# Lattice parameter a of MgCu2GeTe4 (I-42m) as a function of share of Te replaced by As

Which share of Te replaced by As brings the lattice parameter a of MgCu2GeTe4 (I-42m) to 6.01 Å? We accept results within 0.01 Å. Each run is done with the unnamed code at the PBEsol level. Only the settings 0, 5, 12.5 and 25 % are available for runs.

At 5 %, the first calculation gives 6.10 Å.
Too high so far. We do not yet know which way to move, so we test 25 %. This gives 6.01 Å.
That is close enough to 6.01 Å. We stop after two runs.